At which thickness of a hydrogen-capped film with (10-11) faces does the minimum direct gap of C (R-3) reach 4.208 eV, within 0.010 eV? We answer this with PBEsol calculations in Quantum ESPRESSO 7.5. We can only run the calculations at 3.9, 7.1, 10.2 and 13.4 Å.

The first run, at 10.2 Å, gives 4.174 eV. Since the value is too low and one run cannot tell the direction, we also run at 7.1 Å. The result is 4.205 eV. The result matches the target within the tolerance, so we stop here.